For InTe (P6_3/mmc), the biaxial strain in the (0001) plane is sought at which the minimum direct gap equals 1.359 eV within a tolerance of 0.030 eV. The calculations are done with r2SCAN+rVV10 in VASP. Before these calculations, the structures were relaxed with PBE+D3(BJ). A run may be performed at each of the settings -3.6, -2.4, -1.2 and 0 %, but at no other setting.

The search begins at -2.4 %, where the result is 1.151 eV. The result lies below the target, and one run alone does not indicate the direction of change. A second run at -3.6 % gives 1.378 eV. This lies within the tolerance of the target value, and no further runs are needed. If interpolated between the runs, the setting for exactly 1.359 eV is about -3.50 %.